# Crystals that contain nickel screened by density

Calculations with PBE in SIESTA 5.4.2 are used to find which of 11 crystals that contain nickel has a density of 4.7 g/cm³. Candidates are taken one by one, and a deviation of up to 0.3 g/cm³ is accepted. The candidates and their known mean atomic masses are as follows.

| candidate | mean atomic mass (u) |
|---|---|
| Ni3Sn2Sb2 (C2/m) | 93.86 |
| YNiC2 (Amm2) | 42.91 |
| NiPt3Si4 (Cmc2_1) | 94.53 |
| Ni3Sn (P6_3/mmc) | 73.70 |
| ZnNiAuPd (F-43m) | 106.87 |
| NiPt3Si2Ge2 (Pm) | 105.67 |
| Li3Ni3CuO8 (R-3m) | 25.90 |
| La2ZnNiSb4 (P-4m2) | 111.12 |
| TaNi3Si3Ge (Pm) | 64.24 |
| Ti5Ni3Si8 (Pm) | 40.01 |
| NiCu2AuSn4 (P3m1) | 107.20 |

The search relies on a trend seen in earlier results for crystals that contain nickel. Those with a higher mean atomic mass mostly have a higher density. The first calculation, for Ni3Sn2Sb2, gives 8.2 g/cm³. Since the value is too high, Ti5Ni3Si8 is chosen next for its lower mean atomic mass, 40.01 u. It gives 4.8 g/cm³. This crystal is the one that was looked for, and the search ends after two runs.